A crystal with a set formation energy among crystals that contain tantalum

Goal: among 13 crystals that contain tantalum, one with a formation energy of -0.754 eV/atom, within 0.040 eV/atom. Candidates run one by one with PET-MAD-S 1.6 in UPET 0.3.1.

The table gives the mean nearest-neighbour distance of each candidate, taken from earlier calculations.

```
candidate	mean nearest-neighbour distance (Å)
Ta3Nb3Al2 (Pmm2)	2.64
TaBiSe4 (Cmmm)	2.61
Ta2Mo (Fmmm)	2.75
TaN (wurtzite)	1.97
Ta2VW3 (Cmmm)	2.70
Ta2GeC (R-3m)	2.33
HfTaNbN3 (I4mm)	2.19
TaVN (P3m1)	2.07
Ta4CN (P31m)	2.16
TaBe2 (cubic Laves)	2.43
TaNbC2 (Cm)	2.22
TaNb2N3 (C2/m)	2.18
TaC (rock salt)	2.23
```

The choice is guided by earlier results for crystals that contain tantalum: where the mean nearest-neighbour distance is larger, the formation energy is mostly higher.

1. Run 1 is TaBe2, with formation energy at -0.220 eV/atom.
2. This is too high, so a crystal with a smaller mean nearest-neighbour distance is taken next: Ta4CN, whose mean nearest-neighbour distance is 2.16 Å. It gives -0.880 eV/atom.
3. Linear estimate from the last two results: mean nearest-neighbour distance about 2.21 Å. Closest remaining is TaNbC2, at 2.22 Å, giving -0.719 eV/atom.

That meets the target. The search ends with this crystal after three runs.